Which of 12 crystals of the CsCl type has a lattice parameter a of 3.1576 Å, within 0.0400 Å? The search answers this by calculating one candidate at a time with r2SCAN+rVV10 in VASP.

The following table gives the mean atomic mass of each candidate, known beforehand.

<table>
<tr><th>candidate</th><th>mean atomic mass (u)</th></tr>
<tr><td>ZnCu</td><td>64.46</td></tr>
<tr><td>HfRu</td><td>139.78</td></tr>
<tr><td>CdAg</td><td>110.14</td></tr>
<tr><td>LaCu</td><td>101.23</td></tr>
<tr><td>CsAu</td><td>164.94</td></tr>
<tr><td>CoPd</td><td>82.68</td></tr>
<tr><td>YCl</td><td>62.18</td></tr>
<tr><td>CoNi</td><td>58.81</td></tr>
<tr><td>FeCo</td><td>57.39</td></tr>
<tr><td>MgAg</td><td>66.09</td></tr>
<tr><td>LaAu</td><td>167.94</td></tr>
<tr><td>CoPt</td><td>127.01</td></tr>
</table>

Among crystals of the CsCl type, a higher mean atomic mass mostly goes with a larger lattice parameter a. The search uses this to pick candidates.

The search starts with LaCu. The result is 3.6275 Å. This result is too high. A crystal with a lower mean atomic mass is therefore next. This is FeCo, with a mean atomic mass of 57.39 u. It gives 2.8279 Å. The straight line through the last two results points to a mean atomic mass of about 75.47 u. The next candidate is CoPd, at 82.68 u. Its value is 3.0063 Å. The search ends without a match. The results so far place the wanted mean atomic mass between 82.68 u and 101.23 u. None of the untried candidates has a mean atomic mass in that range. The closest result is that of CoPd, at 3.0063 Å. The search used three runs in total.